The question considered is which of 14 crystals with the antifluorite structure reaches a volume per atom of 15.5 Å³, with a tolerance of 1.0 Å³. The volume per atom is computed candidate by candidate, with r2SCAN in GPAW. The following table gives the known mean atomic mass for all candidates.

```
candidate	mean atomic mass (u)
K2O	31.40
Mg2Pb	85.27
Be2B	9.61
Ca2Ge	50.93
Cs2Se	114.93
Li2O	9.96
Cd2Si	84.30
Na2O	20.66
In2Pb	145.61
Al2Au	83.64
Zn2Ge	67.80
In2Pt	141.57
Rh2Bi	138.27
Al2Ir	82.06
```

Earlier results for crystals with the antifluorite structure show that those with a higher mean atomic mass mostly have a larger volume per atom. This guides the choice of the next candidate. Calculated first, K2O has a volume per atom of 21.4 Å³. As the result exceeds the target, the next candidate should have a lower mean atomic mass. Be2B, with 9.61 u, yields 8.0 Å³. A linear estimate from the last two results places the target near a mean atomic mass of 21.81 u. The closest remaining candidate is Na2O, at 20.66 u, which yields 14.0 Å³. The search closes here without a result. According to the results collected and the rule used to guide the search, a crystal meeting the aim would have a mean atomic mass from 20.66 u to 31.40 u, and no untried candidate lies in this range. The closest approach, 14.0 Å³, belongs to Na2O.